The question is which of 11 crystals of space group Imm2 has a mean nearest-neighbour distance of 2.5413 Å, within 0.0090 Å. We calculate the mean nearest-neighbour distance with WC in SIESTA 5.4.2, one candidate at a time.

For each candidate we already know the mean atomic mass, as shown below.

```
candidate,mean atomic mass (u)
Al5As4P,46.56
In3SbAsP,95.35
MgZn2Se3,65.33
Al3In2As4P,64.12
Al5AsP4,33.37
AlIn2SbP2,73.39
Al3SbAsP,51.43
AlIn2SbAs2,88.04
InAgBi,143.89
Ga3SbAsP,72.80
AlGaIn6Sb6P2,98.63
```

We let earlier results guide the search. For crystals of space group Imm2, those with a higher mean atomic mass have mostly shown a larger mean nearest-neighbour distance. Our first calculation was for InAgBi. Its mean nearest-neighbour distance is 3.1062 Å. The target lies lower, so we went to a crystal with a lower mean atomic mass: Al3SbAsP, at 51.43 u, which gives 2.4798 Å. A straight line through the last two results puts the target at a mean atomic mass of about 60.51 u. Of the remaining candidates, Al3In2As4P (64.12 u) comes nearest, and it gives 2.4890 Å. That is too low, so the next candidate should have a higher mean atomic mass. We chose Ga3SbAsP, whose mean atomic mass is 72.80 u, and it gives 2.4741 Å. This is a step away from the target. Ga3SbAsP does not follow the rule of thumb, so the mean atomic mass cannot be the whole story. Since the value is too low, we picked AlIn2SbP2, which has a higher mean atomic mass of 73.39 u. The result is 2.5416 Å. The result lies close enough to 2.5413 Å, which makes this crystal the one we wanted. The search ended after five runs.